Calculations with PBE in Quantum ESPRESSO are used to find, among 10 crystals of space group P6_3mc that contain carbon, a crystal with a volume per atom of 11.753 Å³, within 0.090 Å³. The candidates are treated one at a time.

Values of the mean atomic mass, available beforehand for every candidate, are collected in the table below.

\begin{tabular}{lr}
\hline
candidate & mean atomic mass (u) \\
\hline
Ti2MoSiC2 & 40.63 \\
TaSiC2 & 58.26 \\
VSiC2 & 25.76 \\
ZrSi2C3 & 30.57 \\
NbSiC2 & 36.25 \\
ZrC & 51.62 \\
ZrSiC2 & 35.83 \\
Ti2AlMoC2 & 40.45 \\
GeSiC2 & 31.18 \\
TiSiC2 & 24.99 \\
\hline
\end{tabular}

As earlier results for crystals of space group P6_3mc that contain carbon show, those with a higher mean atomic mass mostly have a larger volume per atom as well, and this relationship informs the order in which candidates are examined.

The calculation for ZrC, taken first, gives 16.396 Å³. Since the result exceeds the target, the next candidate is chosen with a lower mean atomic mass. This is TiSiC2, with a mean atomic mass of 24.99 u, and its calculation yields 11.815 Å³. The deviation from the target lies within the tolerance. This crystal is accordingly the one sought, found after two runs.